### Finding the biaxial strain in the (001) plane at which In2CoNi (P4/mmm) reaches a target maximum zone-centre phonon frequency without LO shift

Calculations with PBEsol in VASP determine at which biaxial strain in the (001) plane the maximum zone-centre phonon frequency without LO shift of In2CoNi (P4/mmm) reaches 205.2 cm⁻¹ within 0.4 cm⁻¹. The accessible settings are limited to -2.4, -1.6, -0.8 and 0 %.

The first run, at 0 %, gives 196.9 cm⁻¹.

The value from the first run, made at an extreme setting, is below the target. The search therefore moves to the settings on one side, starting with −1.6 %, which gives 202.2 cm⁻¹.

A straight line through the last two runs reaches the target at about −2.51 %. The nearest available setting, −2.4 %, gives 205.4 cm⁻¹.

This is within tolerance: −2.4 % gives 205.4 cm⁻¹, found in three runs.

All runs described above are listed below in the order in which they were performed.

| strain (%) | max. phonon at Γ, no LO shift (cm⁻¹) |
|---|---|
| 0 | 196.9 |
| −1.6 | 202.2 |
| −2.4 | 205.4 |